**Searching among crystals of space group P-6m2 that contain hafnium for a wanted volume per atom**

Target: a volume per atom of 23.0 Å³, with a tolerance of 0.2 Å³. Candidates: 12 crystals of space group P-6m2 that contain hafnium. Each is calculated in turn with PBE in VASP. The table below gives the known mean atomic mass of every candidate.

```
candidate,mean atomic mass (u)
Hf4AlCdC2,109.67
Zr2HfTiN4,58.10
Hf6AlSiC4,97.84
HfGaN2F,59.05
HfWC2,96.59
ZrHfMo2N4,64.71
HfMn6SiP3,57.19
Zr3HfN4,63.52
MgHfIn2O6,52.84
ZrHf,134.86
Hf2Ta2CN3,96.61
HfNbAlC,77.60
```

The choice is guided by earlier results for crystals of space group P-6m2 that contain hafnium, where a higher mean atomic mass mostly went along with a larger volume per atom. For HfMn6SiP3, the first crystal calculated, the volume per atom is 12.4 Å³. That's too low, so next is a crystal with a higher mean atomic mass: Hf4AlCdC2, at 109.67 u. It gives 17.2 Å³. Because the result is too low, ZrHf is calculated next. Its mean atomic mass of 134.86 u is higher, and it yields 22.9 Å³. This crystal meets the target, and the search ends after three runs.